Target: a transverse strain of -0.48 % for Sr2TiSnO6 (I4/m), within 0.05 %. Variable: strain along [001] under uniaxial stress. Method: CHGNet 0.3.0+D3(BJ) in the chgnet package. The calculations can be done at -1.6, -0.8, +0.8 and +1.6 % and at no other setting.

Start at +0.8 %. Result: -0.25 %. Because a crystal that is stretched in one direction usually shrinks across it and the current value is too high, the next setting to try is +1.6 %. This yields -0.50 %. The tolerance is met. The search stops here.